The minimum direct gap of Mg6ZnO7 (C2/m) is calculated at several values of biaxial strain in the (100) plane with PBEsol in VASP, until it reaches 4.058 eV to within 0.010 eV. Results can only be obtained for -1, -0.5, 0, +0.5 and +1 %.

The initial calculation, at +1 %, returns 3.835 eV. A value below the target from the first run, taken at an end of the range, leaves only one direction open. Next in that direction is +0.5 %, with a result of 3.935 eV. The last two runs, joined by a straight line, reach the target at approximately -0.11 %. The next run is therefore at 0 %, which gives 4.009 eV. A linear estimate from the last two runs puts the target at roughly -0.33 %. The closest setting available is -0.5 %, and it gives 4.058 eV. The result is within the tolerance, and no further runs are needed.